The mean nearest-neighbour distance of Pd (fcc) should come to 2.741 Å, within 0.001 Å. The question is which thickness of a film with (001) faces achieves this, and r2SCAN calculations in the unnamed code settle it. The calculations could be run only at 5.9, 9.8, 13.7 and 17.6 Å.

A first run at 17.6 Å returns 2.754 Å. Starting at one end of the range gave a value above the target. The search can now only go in one direction. It continues with 9.8 Å. The result there is 2.749 Å.

Right direction, not far enough. The search continues at 5.9 Å, which yields 2.742 Å. That counts as a match for 2.741 Å. The search stops after three runs.

All of the calculations described so far appear below. They are listed in the order they were run.

\begin{tabular}{lr}
\hline
thickness (Å) & mean nearest-neighbour distance (Å) \\
\hline
17.6 & 2.754 \\
9.8 & 2.749 \\
5.9 & 2.742 \\
\hline
\end{tabular}